Among 15 crystals of space group Im-3m, one with a volume per atom of 25.0 Å³ to within 2.0 Å³ is sought. Each candidate in turn is calculated with PBE in VASP 6.6.1. Below, each candidate is listed with its mean atomic mass, which is already known.

```
candidate  mean atomic mass (u)
Bi                       208.98
Si4B                      24.63
Cs3N                     103.18
Si4Sb                     46.82
LiF3                      15.98
LiS3                      25.78
Li6Sn                     22.91
PbH6                      30.46
ScF6                      22.71
In3Cu                    102.00
Ti4Al                     43.69
Cs3Pr                    134.91
TiH3                      12.72
BeH4                       2.61
Ga4ICl3                   64.02
```

Since earlier results for crystals of space group Im-3m mostly pair a higher mean atomic mass with a larger volume per atom, the candidates are chosen accordingly.

The first candidate is Li6Sn, whose volume per atom comes out as 22.2 Å³. The value falls short of the target, so the search moves to a higher mean atomic mass, taking PbH6 (30.46 u). Its result is 7.0 Å³. With PbH6, the value moved away from the target instead of toward it. Evidently the mean atomic mass is not the only factor, and the search goes on. Since the value is too low, In3Cu is chosen next for its higher mean atomic mass of 102.00 u. It yields 25.3 Å³. The result agrees with 25.0 Å³ within the tolerance, which identifies this crystal as the one sought.